For ZrNCl (R-3m), the biaxial strain in the (0001) plane is adjusted until the volume per atom comes to 16.33 Å³, within 0.05 Å³. The volume per atom is calculated with rev-vdW-DF2 in VASP 6.6.1. Runs are available only at -4.5, -3, -1.5 and 0 %.

At −1.5 %, the first run gives 17.00 Å³.

So far the result is too high. Because stretching a crystal usually gives it more volume, the search moved to −3 %. That run gave 16.68 Å³.

A linear estimate from the last two runs puts the target near −4.6 %. The closest setting is −4.5 %, which gives 16.36 Å³.

The search finished after three runs. The last result is within the tolerance.